### The volume per atom of CdHgC2O6 (R-3) as a function of biaxial strain in the (0001) plane

The goal is a volume per atom of 12.35 Å³ for CdHgC2O6 (R-3), within 0.01 Å³. We vary the biaxial strain in the (0001) plane and calculate with PET-OMat-S+D3(BJ) in UPET. Calculations are available only at 0, +1.5, +3 and +4.5 %.

At +4.5 %, the result is 12.42 Å³.

Because stretching a crystal usually gives it more volume, a result that is too high points to +3 %. That setting gives 12.35 Å³. This value is close enough to 12.35 Å³. The search is complete after two runs.